We determine the strain along [11-20] under uniaxial stress at which the volume per atom of CoCu (R-3m) reaches 11.475 Å³ to within 0.007 Å³, using PBE calculations in VASP. The settings considered here are limited to -1.5, -0.75, 0, +0.75 and +1.5 %.

Starting at 0 %, we obtain 11.439 Å³.

The present value is too low. Because stretching a crystal usually gives it more volume, the appropriate next setting is +1.5 %, and this yields 11.504 Å³.

The last two runs, joined by a straight line, indicate a setting of about +0.83 %. The nearest available choice is +0.75 %, returning 11.473 Å³.

The target is reproduced within the tolerance, and the search terminates at this point.